Which share of Hf replaced by Zr gives HfS2 (CdI2 type) the lattice parameter a we want

Goal: find the share of Hf replaced by Zr at which the lattice parameter a of HfS2 (CdI2 type) is 3.6501 Å, give or take 0.0020 Å. The calculations are done with r2SCAN+D3(BJ) in GPAW 26.7.0. Only a fixed set of settings is available for runs, namely 0, 25, 50, 75 and 100 %.

At 25 %, the first calculation gives 3.6399 Å.

That falls short of the target. To see which way to go we need a second run, at 50 %, and it gives 3.6490 Å.

With that, the result is inside the tolerance and no further runs are needed.